Suppose we need the in-plane stress of GeSn3O8 (C2/m) to be −4.079 GPa, within 0.800 GPa. Calculations with PET-OMat-S in UPET 0.3.1 tell us which biaxial strain in the (001) plane achieves this. Calculations are available only at the following settings: -3, -1.5, +1.5 and +3 %.

A first calculation at +3 % yields 7.351 GPa.

The value so far is too high. Since more stretching needs more tensile stress, the next setting to try is −1.5 %, which gives −4.435 GPa. This is within the tolerance, so the search ends here after two runs.